Setting the band gap of Zn2TeSe (R3m) through the choice of strain along [0001] under uniaxial stress

For Zn2TeSe (R3m), the strain along [0001] under uniaxial stress giving a band gap of 1.05 eV within 0.01 eV is located with r2SCAN calculations in GPAW. Calculations are available only at 0, +1, +2 and +3 %.

A first run at 0 % gives 1.08 eV. With the first run at an end of the range and its value too high, the remaining candidates all lie on one side. +2 % comes next and yields 1.00 eV. A straight line through the last two runs reaches the target at about +0.8 %. The nearest available setting, +1 %, gives 1.04 eV. This is within tolerance of the target, and the search ends.